Exercise: search 11 crystals of space group P4/mmm for a volume per atom of 21.037 Å³. The tolerance is 0.700 Å³. We calculate one candidate at a time with PBEsol in VASP.

For all candidates, the mean atomic mass is known in advance. The values are as follows.

```
candidate   mean atomic mass (u)
Li2Ag4GeSn                    80
AgSe3                         86
CsScBr2Cl                     75
Hf3SnO8                       65
LaSc                          92
LiV2InO6                      32
Ga5InN6                       46
Fe6NiPt                       74
CaLi2HfSn4                    88
ZrSiN2                        37
KBaI2Br                      102
```

We can use a trend found in earlier results for crystals of space group P4/mmm. In these crystals, the volume per atom is mostly larger where the mean atomic mass is higher. That guides our choice. The search begins with Hf3SnO8, which gives 10.662 Å³. That value is too low. A higher mean atomic mass should help, so we try AgSe3 (86 u). The result is 21.308 Å³. That is close enough to 21.037 Å³. This crystal is our answer.